The aim is to find the pressure at which the isotopically pure lattice thermal conductivity at 300 K of ZnSe (zinc blende) reaches 22.11 W/(m K), within 0.09 W/(m K). This is determined from PBEsol calculations in VASP 6.6.1. No runs can be made at settings other than 0, 0.5, 1 and 1.5 GPa.

The first run, at 0 GPa, gives 20.69 W/(m K).

Starting from an extreme setting gave a value that is too low. That leaves settings on one side only, and the next run, with 0.5 GPa, gives 21.40 W/(m K).

The linear estimate from the last two runs is about 1.00 GPa. The closest setting that can be run is 1 GPa, and it gives 22.07 W/(m K).

This meets the target within the tolerance. The search ends after three runs.